**Tuning the maximum zone-centre phonon frequency without LO shift of Mg (hcp) through the biaxial strain in the (11-20) plane**

The question was at which biaxial strain in the (11-20) plane the maximum zone-centre phonon frequency without LO shift of Mg (hcp) reached 268.0 cm⁻¹, within 1.0 cm⁻¹. We answered it with PET-OMAD-S calculations in UPET. Runs were possible only at -2.4, -1.6, -0.8 and 0 %.

The first run was at 0 %. It gave 250.8 cm⁻¹.

The first run had used the setting at one end of the range. Its result was too low. Only settings on one side were left. The next was −1.6 %. It gave 267.8 cm⁻¹.

The target was 268.0 cm⁻¹, and this result fell within the tolerance. The search ended.